## Screening crystals that contain antimony by minimum direct gap

We look for a minimum direct gap of 0.887 eV, within 0.080 eV, among 16 crystals that contain antimony. One crystal is calculated at a time. The method is PBEsol, and the program is VASP 6.6.1.

Earlier calculations give the formation energy for every candidate. They are listed here.

| candidate | formation energy (eV/atom) |
|---|---|
| BiSbO3 (R-3) | -1.279 |
| Al2Ga4SbP5 (Cm) | -0.363 |
| GaIn2Sb3N6 (Cm) | 0.235 |
| Al4Ga4SbP7 (Pm) | -0.420 |
| Li2TaSbO6 (R-3) | -2.276 |
| Pb2SbI (P3m1) | -0.250 |
| CsMgSb (P4/nmm) | -0.604 |
| Al4Sb3As (R3m) | -0.163 |
| AlGaInSb3 (Cm) | -0.094 |
| Al4SbAsP2 (Pmm2) | -0.380 |
| SnSb2O6 (R3) | -1.346 |
| ScSbO4 (I4_1/amd) | -2.166 |
| Na3SbS4 (I-43m) | -0.775 |
| Al6Sb3As2P (Cm) | -0.242 |
| B3SbAsP (Imm2) | 0.064 |
| K2AgSbCl6 (Fm-3m) | -1.250 |

Among crystals that contain antimony, a higher formation energy usually goes with a smaller minimum direct gap. The search uses this to pick the next candidate.

The first candidate is AlGaInSb3. Its minimum direct gap comes out as 0.267 eV.

This is too low. So a crystal with a lower formation energy is next: CsMgSb, with -0.604 eV/atom. It gives 0.837 eV.

The result is within the tolerance of the target. This crystal is the answer, found after two runs.